Screening crystals that contain phosphorus for a target band gap

Which of 14 crystals that contain phosphorus has a band gap of 1.31 eV, within 0.08 eV? The candidates are calculated one by one with PBE in ABINIT. Prior to these calculations, all structures were relaxed with PBEsol. The mean atomic mass of each candidate is already known and is listed below.

\begin{tabular}{lr}
\hline
candidate & mean atomic mass (u) \\
\hline
KAg2PS4 (I-42m) & 51.76 \\
Ca3PF3 (Pm-3m) & 29.74 \\
Ca3Ag3SbAsP (P-6) & 74.61 \\
In4AsP3 (P-43m) & 78.39 \\
WP2 (C2/m) & 81.93 \\
AlP (wurtzite) & 28.98 \\
Ga3BP4 (P-43m) & 42.98 \\
Al5GaP6 (Pm) & 32.54 \\
Ag5PS4Cl2 (Amm2) & 64.12 \\
In2AsP (Pmn2\_1) & 83.88 \\
Ga2In2SbAs2P (Pm) & 83.96 \\
V2AsP (Amm2) & 51.95 \\
GaP (zinc blende) & 50.35 \\
TaNbP2 (Pmm2) & 83.95 \\
\hline
\end{tabular}

The choice is guided by earlier results for crystals that contain phosphorus, in which those with a higher mean atomic mass mostly have a smaller band gap.

For Ga2In2SbAs2P, the first candidate, the calculated band gap is 0.00 eV.

As the value falls short of the target, the next candidate is chosen with a lower mean atomic mass. This is GaP (50.35 u), which yields 1.58 eV.

A straight line through the last two results puts the target at a mean atomic mass of about 56.09 u. V2AsP comes nearest among those left, at 51.95 u. It gives 0.00 eV.

With the value too low, KAg2PS4 is chosen next for its lower mean atomic mass of 51.76 u. Its result is 1.27 eV.

This crystal is therefore the one sought, and the search ends.